This search looks among 11 films with (100) faces for a surface energy of 1.1 J/m² within 0.1 J/m². Candidates are taken one by one, and each is calculated with PBE in GPAW 26.7.0.

Earlier calculations provide the mean nearest-neighbour distance of all candidates, listed here.

| candidate | crystal structure | film | mean nearest-neighbour distance (Å) |
|---|---|---|---|
| Cs2PdI6(100) | I4/mmm | 9.2 Å | 2.992 |
| Rb2PtS2(100) | Immm | 3.7 Å | 2.626 |
| Al5Co2(100) | C2/m | 4.2 Å | 2.576 |
| LaPt2SiGe(100) | P4/nmm | 8.7 Å | 2.601 |
| InBi(100) | P4/nmm | 7.4 Å | 3.236 |
| NbSiAs(100) | P4/nmm | 7.0 Å | 2.579 |
| TaTe4(100) | P4/mcc | 19.9 Å | 2.892 |
| NiPtGe(100) | I-4m2 | 7.7 Å | 2.418 |
| GeSn(100) | Fmmm | 5.5 Å | 2.684 |
| Al2NiPt(100) | Pmn2_1 | 8.3 Å | 2.495 |
| BaCoCuAs2(100) | I-4m2 | 8.3 Å | 2.535 |

For films with (100) faces, earlier results suggest that the surface energy is mostly lower where the mean nearest-neighbour distance is larger. We use this as a guide. Starting with Rb2PtS2(100), we obtain 0.5 J/m². The result is too low. Going to a smaller mean nearest-neighbour distance leads us to NiPtGe(100) (mean nearest-neighbour distance 2.418 Å), with a result of 1.3 J/m². A linear estimate from the last two results places the target near a mean nearest-neighbour distance of 2.470 Å. The nearest remaining candidate is Al2NiPt(100) (2.495 Å), which yields 1.6 J/m². Al2NiPt(100) does not follow the rule of thumb, since its result lies further from the target. So the mean nearest-neighbour distance is not all that counts, and the search continues. Since the result is above the target, the next candidate should have a larger mean nearest-neighbour distance. We choose LaPt2SiGe(100) (2.601 Å), which gives 1.1 J/m². LaPt2SiGe(100) meets the target with 1.1 J/m², after four runs.